# Determination of the strain along [110] under uniaxial stress at which Ta2Cd2O7 (Fd-3m) attains a prescribed minimum direct gap

For Ta2Cd2O7 (Fd-3m), the strain along [110] under uniaxial stress is sought at which the minimum direct gap equals 2.29 eV within a tolerance of 0.01 eV. The calculations are done with PBEsol in VASP 6.6.1. Calculations can be carried out only at the following settings: 0, +1, +2 and +3 %.

At 0 %, the first calculation yields 2.38 eV. The first run, at the extreme setting, gave a value that was too high, which leaves only one direction open. The run at +1 % comes next and yields 2.34 eV.

Drawing a straight line through the last two points puts the target near +2.2 %. The next run is therefore made at +2 %, the nearest available setting, and gives 2.29 eV. This is within the tolerance, and the search ends here.